The aim is to find which of 14 crystals that contain silicon has a band gap of 6.92 eV, within 0.20 eV. The band gap is calculated for one candidate at a time with HSE06@PBE in GPAW. The crystal structures had been relaxed with r2SCAN before these calculations.

The following table gives the known mean atomic mass of each candidate.

| candidate | mean atomic mass (u) |
|---|---|
| HfSi3Ge2N8 (C2) | 37 |
| GeSiC2 (P-4m2) | 31 |
| SnSiO4 (Fmmm) | 35 |
| ZrSi4Sn3S2O14 (Pm) | 35 |
| SiGe (P-6m2) | 50 |
| K3SiBr7 (P4/mbm) | 64 |
| Si6GeSnO16 (C2/m) | 26 |
| HfSiC2 (P6_3mc) | 58 |
| SiGe (Pmma) | 50 |
| ZrSi4Ge2SnO16 (Cm) | 30 |
| ZrSi3O8 (P3) | 25 |
| Si3SnO8 (P3m1) | 28 |
| HfSiC2 (R3m) | 58 |
| SiGeSn2O8 (P2_1) | 39 |

The next candidate was chosen using a trend from earlier results for crystals that contain silicon: a higher mean atomic mass mostly goes with a smaller band gap.

ZrSi4Sn3S2O14 is calculated first, with a result of 2.66 eV. Because this is too low, we move to a lower mean atomic mass and calculate ZrSi3O8, whose mean atomic mass is 25 u. This gives 6.83 eV. The search stopped here, since this crystal gives the required value within the tolerance.